Which share of Bi replaced by Sb puts the formation energy of GeSnBi4Se8 (single layer) at -0.32 eV/atom, within 0.01 eV/atom? Calculations with PBEsol in VASP settle it. Runs are only available at 0, 25, 50, 75 and 100 %.

The first run, at 25 %, gives -0.30 eV/atom. That is too high, and one run doesn't tell which way to go, so I tried 50 %: -0.28 eV/atom. Wrong way. Going to the other side, 0 % gives -0.32 eV/atom. That meets the target of -0.32 eV/atom within the tolerance, so no further runs are needed.